This search looks for the biaxial strain in the (010) plane at which GaNi6Bi (Pmm2) reaches a mean nearest-neighbour distance of 2.5313 Å, within 0.0010 Å. I ran the calculations with PBE in GPAW 26.7.0. My runs are restricted to a fixed set of settings, namely 0, +1.5, +3 and +4.5 %.

The first run, at 0 %, gave 2.5371 Å.

Because the first result was too high at the extreme setting, only one side of the range is left to search. I took +1.5 % next and obtained 2.5318 Å.

The result lies within the tolerance of the target, so no further runs are needed.